The question considered here is which of 11 crystals that contain zinc reaches a volume per atom of 31.869 Å³ to within 0.600 Å³. Calculations in UPET with PET-OMAD-S address it, candidate by candidate. The mean atomic mass of each candidate is already known and is listed in the following table.

<table>
<tr><th>candidate</th><th>mean atomic mass (u)</th></tr>
<tr><td>ZnCd2S3 (P3m1)</td><td>64.4</td></tr>
<tr><td>Zn7Te6Se (R-3m)</td><td>93.0</td></tr>
<tr><td>ZnHgS2 (P-4m2)</td><td>82.5</td></tr>
<tr><td>HfZnCu2S4 (I-4)</td><td>62.4</td></tr>
<tr><td>Ti2ZnCuSi4 (P-4m2)</td><td>42.1</td></tr>
<tr><td>Mg2ZnTe2S (P3m1)</td><td>66.9</td></tr>
<tr><td>Na6ZnS4 (P6_3mc)</td><td>30.1</td></tr>
<tr><td>Mg2ZnCdTe4 (Pm)</td><td>92.1</td></tr>
<tr><td>ZnCuRh4O8 (F-43m)</td><td>47.8</td></tr>
<tr><td>ZnGeAs2 (I-42d)</td><td>72.0</td></tr>
<tr><td>ZnCd4Se2S3 (Imm2)</td><td>76.9</td></tr>
</table>

In selecting candidates, use is made of the observation, based on earlier results for crystals that contain zinc, that a higher mean atomic mass is mostly associated with a larger volume per atom.

The search begins with Na6ZnS4, for which the calculation gives 21.252 Å³. Since the result falls short of the target, the next candidate is chosen with a higher mean atomic mass. This is Mg2ZnTe2S, with a mean atomic mass of 66.9 u, and its calculation yields 27.960 Å³. A linear estimate from the last two results puts the target near a mean atomic mass of 88.3 u. The closest remaining candidate is Mg2ZnCdTe4 (92.1 u), which yields 32.181 Å³. The calculation for Mg2ZnCdTe4 gives 32.181 Å³, which satisfies the target of 31.869 Å³. The search thus ends after three runs.